# Finding the share of Al replaced by Li that gives Al2Cu (I4/mcm) a chosen distance to the site's neighbours

The question is this. At which share of Al replaced by Li does the distance to the site's neighbours of Al2Cu (I4/mcm) reach 2.921 Å, within 0.001 Å? We answer it with calculations using r2SCAN in the unnamed code. Only a fixed set of settings can be run: 0, 3.12, 6.25 and 25 %.

The search begins at 3.12 %, and this run gives 2.917 Å. The result is too low, but one point alone does not show the direction. A second run at 0 % gives 2.911 Å. From the last two points, a straight line predicts the target at roughly 5.2 %. At 6.25 %, the nearest available setting, we get 2.918 Å. That step brought us closer but did not reach the target. We go on to 25 % and obtain 2.921 Å. We are now within the tolerance, and the search is complete.